At what biaxial strain in the (001) plane does the density of TiAu2 (I4/mmm) reach 14.597 g/cm³, within 0.020 g/cm³? Calculations with r2SCAN in VASP were used to find out. Bear in mind that we can only look at -0.8, 0, +0.8 and +1.6 %, since those are the settings for which runs can be done here.

Starting from 0 %, the first result is 14.471 g/cm³.

The value so far is too low. Since stretching a crystal usually lowers its density, the next setting to try is -0.8 %, which gives 14.590 g/cm³. The search is finished: the result lies within the tolerance, reached in two runs.